Selecting from crystals of three elements by electronic permittivity

The search covers 14 crystals of three elements and looks for an electronic permittivity of 4.977, allowing 0.200. Candidates are calculated singly with PBE+D3(BJ), using VASP 6.6.1. For each candidate, the minimum direct gap is known from previous calculations. The values are as follows.

```
candidate  structure  minimum direct gap (eV)
Cu2WS4         P-42m                     1.69
YIO           P4/nmm                     3.64
AlHO2         Cmc2_1                     5.47
MgZnI4          P2/m                     2.38
CdHgCl4        P-4m2                     1.89
CaSnO2          P4mm                     1.75
Na2SO4          Fddd                     5.24
LiSbO2          P4mm                     1.56
SrHBr         P4/nmm                     3.69
BiSbI6            R3                     2.14
InAgCl4         C2/m                     1.87
GeSiC2         P-6m2                     1.53
CaH2O2         P-3m1                     4.31
AlBiO3           R3m                     2.91
```

The choice is guided by earlier results for crystals of three elements, where the electronic permittivity is mostly lower when the minimum direct gap is larger.

1. For CaSnO2, the first crystal calculated, the electronic permittivity is 5.726.
2. Since the result lies above the target, a crystal with a larger minimum direct gap is taken next: MgZnI4, at 2.38 eV, which gives 5.127.

With this value the crystal meets the requirement, and no further candidates need to be calculated.